# Finding the biaxial strain in the (100) plane that gives BaTiO3 (P4mm) a target minimum direct gap

Target: a minimum direct gap of 2.09 eV ± 0.02 eV for BaTiO3 (P4mm). The setting varied is biaxial strain in the (100) plane, and each run is a PBEsol calculation in VASP. The available settings are limited to -3, -1.5, 0, +1.5 and +3 %.

A first calculation at 0 % returns 2.20 eV.

The value is above the target. With only one point the direction is unclear, so -1.5 % is tried next, giving 2.10 eV. That lies close enough to 2.09 eV, and the search stops after two runs.